On the strain along [0001] under uniaxial stress needed for a given maximum zone-centre phonon frequency without LO shift in AlH3 (R-3c)

Which strain along [0001] under uniaxial stress gives AlH3 (R-3c) a maximum zone-centre phonon frequency without LO shift of 1995 cm⁻¹, within 2 cm⁻¹, is determined here by calculations with PBE in GPAW 26.7.0. Runs could be performed at -2, -1, 0, +1 and +2 % and at no other settings.

The search begins at 0 %, which gives 1984 cm⁻¹. The value falls short of the target, and with only one run the direction is unknown. A second run at +1 % gives 1974 cm⁻¹.

A straight line through the last two runs reaches the target at about -1.1 %. The nearest available setting is -1 %, which gives 1994 cm⁻¹. The result falls within the tolerance, which concluded the search.

Listed below, in order of execution, are all the runs discussed so far.

| strain (%) | max. phonon at Γ, no LO shift (cm⁻¹) |
|---|---|
| 0 | 1984 |
| 1 | 1974 |
| -1 | 1994 |